# Selection among crystals that contain aluminium by effective hole mass

Problem: which of 10 crystals that contain aluminium has an effective hole mass of 0.6 mₑ within 0.1 mₑ? The effective hole mass is calculated one candidate at a time with PBE in SIESTA. Before the calculations reported here, each structure was relaxed using r2SCAN. For each candidate, the band gap is available from earlier calculations. The values are these:

```
candidate	structure	band gap (eV)
Sc2Al2InN5	C2/c	1.5
InAlN2	P3m1	0.5
LuAlO3	P6_3/mmc	3.5
Sc3AlInN5	Cmcm	0.5
AlInO3	R-3c	2.2
La3AlO6	Cm	3.1
Al4GaSb4As	Cm	0.9
Al5InSb5As	Cm	0.7
AlB2PN2	I-4m2	1.2
Sc2AlInSi4O14	C2	3.9
```

Among crystals that contain aluminium, a larger band gap has in earlier results mostly gone with a larger effective hole mass. The choice of candidates follows this rule. Starting with LuAlO3, the calculated effective hole mass is 1.1 mₑ. The result exceeds the target. The next candidate has a smaller band gap: La3AlO6 (3.1 eV), giving 2.3 mₑ. Deviation: the result for La3AlO6 lies further from the target, although its band gap suggested otherwise. The band gap is not decisive by itself. The search is continued. Since the value lies above the target, Al5InSb5As is chosen for its smaller band gap of 0.7 eV. It yields 0.2 mₑ. A linear estimate gives about 1.2 eV for the band gap required. Among the candidates not yet calculated, AlB2PN2 is closest at 1.2 eV. Its result is 0.4 mₑ. From a straight line through the two latest results, the band gap sought is about 1.7 eV, so Sc2Al2InN5, whose band gap of 1.5 eV is nearest among those remaining, is calculated next. It gives 0.5 mₑ. The tolerance is met, and this crystal is the one looked for. The search took five runs.